Minimum direct gap across crystals of space group Pmc2_1: looking for a match to the target

This entry follows a search among 9 crystals of space group Pmc2_1 for a minimum direct gap of 1.033 eV, to within 0.100 eV. Each candidate was calculated in turn with PBE+D3(BJ) in GPAW.

Below, each candidate is listed with its mean nearest-neighbour distance as found in earlier calculations.

```
candidate  mean nearest-neighbour distance (Å)
SeO2                                    1.7089
Mo2SeS3                                 2.4187
W2SeS3                                  2.4268
Sn2SeS3                                 2.6028
SO2                                     1.5366
WMoTeSe3                                2.5579
LiHO                                    1.3121
W2TeS3                                  2.4576
LiHS                                    1.7176
```

Earlier results for crystals of space group Pmc2_1 show that those with a larger mean nearest-neighbour distance mostly have a smaller minimum direct gap. This guides the choice of the next candidate.

The search begins with W2TeS3, which gives 1.224 eV. Too high, so we looked for a larger mean nearest-neighbour distance. The choice is WMoTeSe3, whose mean nearest-neighbour distance is 2.5579 Å, and the result is 1.002 eV. That matches the target of 1.033 eV, and the search ends with this crystal.